A search over the pressure for the lattice parameter a of NbN (WC type)

The aim of this search is to find the pressure at which the lattice parameter a of NbN (WC type) reaches 2.9299 Å, within 0.0020 Å. The question is answered with PBE calculations in CP2K. Runs can be carried out only at 0, 2.5, 5 and 10 GPa, so the answer has to be found among these settings.

The initial run is made at 0 GPa and gives 2.9609 Å. So far the value is too high. Since pressure usually shortens the lattice parameters, the next setting should lie on the side that corrects this, and 2.5 GPa was chosen. It gave 2.9527 Å.

Drawing a straight line through the last two runs places the target near 9.5 GPa. The closest setting that can be used is 10 GPa, and there the result is 2.9296 Å. This result lies close enough to the target, so no further runs are needed.

Each of the runs mentioned above is listed in the table that follows, in the order of calculation.

| pressure (GPa) | a (Å) |
|---|---|
| 0 | 2.9609 |
| 2.5 | 2.9527 |
| 10 | 2.9296 |